### Choosing the strain along [100] under uniaxial stress that gives Al2GaIn3N6 (Cm) a wanted mean nearest-neighbour distance

This search concerns Al2GaIn3N6 (Cm) and its mean nearest-neighbour distance. The target is 1.9710 Å, with a tolerance of 0.0004 Å. The setting to vary is the strain along [100] under uniaxial stress, and the runs use PET-OMat-S in UPET. Runs can be carried out at -3, -2, -1 and 0 % and at no other settings.

The search starts at 0 %. The result is 1.9768 Å. The last value was too high. It is known that stretching a crystal usually moves its atoms apart. We therefore try −2 %. With this setting the result is 1.9707 Å. This is within the tolerance of the target. The search stops here.